**Search over the strain along [100] under uniaxial stress for a target volume per atom of Zr2VRu3Si3 (Amm2)**

The question was at which strain along [100] under uniaxial stress Zr2VRu3Si3 (Amm2) would have a volume per atom of 14.697 Å³, to within 0.009 Å³. Calculations with PBEsol in VASP 6.6.1 were used to answer it. We were able to run the calculations at -4.5, -3, -1.5 and 0 % and at no other settings.

A first run was made at 0 %. It gave 14.828 Å³.

At this point the value was too high. From physics, stretching a crystal usually gives it more volume. Following this, -3 % was run next and gave 14.694 Å³.

This met the target of 14.697 Å³ within the tolerance, so the search was complete.

By interpolating between the runs, I estimated that exactly 14.697 Å³ would be reached at about -2.93 %.